## Searching crystals of space group P-3m1 for a wanted volume per atom

Among 12 crystals of space group P-3m1, which one reaches a volume per atom of 8.5 Å³, to within 0.6 Å³? Candidates are calculated one by one with PBE in VASP. The following table gives the known mean atomic mass for every candidate.

```
candidate,mean atomic mass (u)
Sc5S,43
Ti2TeO,60
MgBe2S3,23
LaHfO,111
LiAl2O3,18
MgH2O2,12
Pd2PtSe6,98
Na2Se3,57
Na2ZrO2,34
Nb2N,67
B2C,11
Li3Ge2,33
```

Earlier results for crystals of space group P-3m1 show that those with a higher mean atomic mass mostly have a larger volume per atom. This guides the choice of the next candidate.

The first candidate is Sc5S, and its volume per atom comes out as 23.1 Å³. Above target. The next choice is B2C, with a lower mean atomic mass of 11 u, giving 6.3 Å³. The result is below the target. I turn to a crystal with a higher mean atomic mass, LiAl2O3 (18 u), which gives 14.2 Å³. A straight line through the last two results puts the target at a mean atomic mass of about 13 u. Of those left, MgH2O2 comes nearest (12 u). It gives 8.3 Å³. That matches the target of 8.5 Å³, and the search stops after four runs.